This search goes through 12 films that contain germanium one at a time, calculating the ionisation energy with r2SCAN in VASP, until one reaches 6.2 eV within 0.1 eV. Before the calculations, the structures were relaxed using PBEsol. Previous calculations provide the band gap for every candidate, listed below.

```
candidate       crystal structure                    film  band gap (eV)
ZrGeSO3(001)                    –  10 Å, S at the surface           1.50
PtGeO3(010)                    Cc                  11.7 Å           0.67
Cu2GeSe3(010)                  Cc                  11.8 Å           0.32
Ag2GeS3(100)               Cmc2_1                  11.7 Å           1.44
CdGeP2(110)                 I-42d                  10.1 Å           1.10
Si2GeSn(11-20)               P3m1         4.1 Å, H-capped           2.82
MgGeO3(0001)                  R-3                  13.8 Å           4.53
Mg6SiGe2(001)                Immm                  20.2 Å           0.51
SiGe(100)                    C2/m        12.8 Å, H-capped           1.10
SiGeSn2(11-20)                R3m         8.5 Å, H-capped           0.99
ZrGeTe4(110)               Cmc2_1                   7.7 Å           0.74
Ge3Sn(010)                 P2_1/m         4.1 Å, H-capped           2.74
```

Earlier results for films that contain germanium suggest that the ionisation energy is mostly higher where the band gap is larger, and the search uses this as a guide. Starting with Si2GeSn(11-20), we obtain 5.7 eV. Too low. A larger band gap should help, so MgGeO3(0001) (4.53 eV) comes next, giving 6.1 eV. This meets the target of 6.2 eV, so it is the crystal in question.